Among 12 crystals of space group P-3m1 that contain rhodium, I search for a density of 11.54 g/cm³ within 0.30 g/cm³, using PBEsol in VASP for one candidate after another. The table gives the known mean atomic mass of each candidate.

| candidate | mean atomic mass (u) |
|---|---|
| Li2GaRhO4 | 31.31 |
| Li2ScRhO4 | 28.22 |
| Rb2LiRhCl6 | 49.35 |
| RhIr | 147.56 |
| Al3Rh2Ru | 64.64 |
| NiRh2 | 88.17 |
| Li2InRhO4 | 36.95 |
| Sc3Rh2Ru | 73.63 |
| Al3NiRh2 | 57.58 |
| Cs4CuRhC4 | 74.61 |
| Li2AlRhO4 | 25.97 |
| NiRh2Ge3 | 80.40 |

For crystals of space group P-3m1 that contain rhodium, a higher mean atomic mass has mostly gone with a higher density in earlier results, and this guided my choice.

The first candidate is NiRh2Ge3, with a density of 9.84 g/cm³. To bring the value up, I pick NiRh2, with a higher mean atomic mass (88.17 u), and get 11.61 g/cm³. This crystal meets the target of 11.54 g/cm³, which ends the search.